This search looks for the biaxial strain in the (10-10) plane at which NaSnP (P6_3mc) has a minimum direct gap of 0.795 eV, within 0.006 eV. Each run uses RPBE in SIESTA 5.4.2. Runs are available only at 0, +1, +2 and +3 %.

The first run, at 0 %, gives 0.831 eV.

The starting setting was the most extreme one available. Its value exceeded the target. Settings on the far side do not exist, so the search moved the other way. With +2 %, the value is 0.750 eV.

The last two runs, joined by a straight line, point to about +0.9 %. The next run is at +1 %, the nearest setting. It gives 0.795 eV.

The search finished after three runs. The last result is within the tolerance.